We search 11 films that contain gallium for an ionisation energy of 5.047 eV, within 0.040 eV, calculating one candidate at a time with PBEsol+D3(BJ) in GPAW. The calculations use crystal structures that had already been relaxed with another method, PBE. We begin from the band gaps obtained in earlier calculations, shown for each candidate in the table that follows.

```
candidate	crystal structure	film	band gap (eV)
GaP(11-20)	wurtzite	9.7 Å	1.588
Al5GaAs4P2(010)	Cm	18.0 Å	0.915
Ga3BiAs2(100)	I-4m2	8.5 Å	0.284
Al3Ga2As3P2(100)	Imm2	8.0 Å	1.167
GaInP2(11-20)	R3m	4.1 Å	1.871
Ga2O3(0001)	R-3c	6.8 Å	2.815
Li2AlGaO4(010)	C2/m	7.2 Å	2.549
Al4GaP5(100)	I-4	8.7 Å	0.671
Al2Ga3As3P2(100)	Imm2	6.0 Å	0.373
GaInSbAs(11-20)	R3m	4.4 Å	1.196
Ga2InSb2As(11-20)	P3m1	8.8 Å	0.740
```

Since earlier results for films that contain gallium show that a larger band gap mostly comes with a higher ionisation energy, we choose the next candidate with this in mind. GaInP2(11-20) is calculated first, and its ionisation energy is 5.585 eV. That is too high, so the next candidate should have a smaller band gap: GaInSbAs(11-20), with 1.196 eV, which gives 5.046 eV. This crystal satisfies the target of 5.047 eV, which ends the search.